Number of layers and the minimum direct gap of HfS2 (CdI2 type): locating a target value

The task is to find the number of layers at which HfS2 (CdI2 type) has a minimum direct gap of 1.75 eV. A deviation of 0.01 eV is allowed. Each run is a calculation with LDA (VWN), done in FLEUR. The atomic positions and cells had already been relaxed with r2SCAN+D3(BJ). The runs can be done at 1, 2, 3 and 4 layers. No other settings are possible.

The first run is at 1 layer. It gives 1.89 eV.

Since the first run sits at the end of the range and gives a value that is too high, only one direction is open. We try 3 layers. This gives 1.78 eV.

Right direction, not far enough. Next is 4 layers, which gives 1.75 eV.

This value is close enough to the target of 1.75 eV. The search stops here.